The question is which biaxial strain in the plane normal to [001] brings the volume per atom of PtGe (Pnma) to 16.45 Å³, within 0.01 Å³. Calculations with r2SCAN in the unnamed code answer it. The available settings are -4.77, -2.16, -1.42, 0, +0.19, +1.4, +1.79 and +3.1 %. No others can be run.

Starting at 0 % yields 16.42 Å³. So far the result is too low. Since stretching a crystal usually gives it more volume, the next setting is +3.1 %. It gave 16.90 Å³. The linear estimate from the last two runs is about +0.19 %. The closest setting on offer is +0.19 %. The result is 16.45 Å³. This is close enough to 16.45 Å³. The search is complete.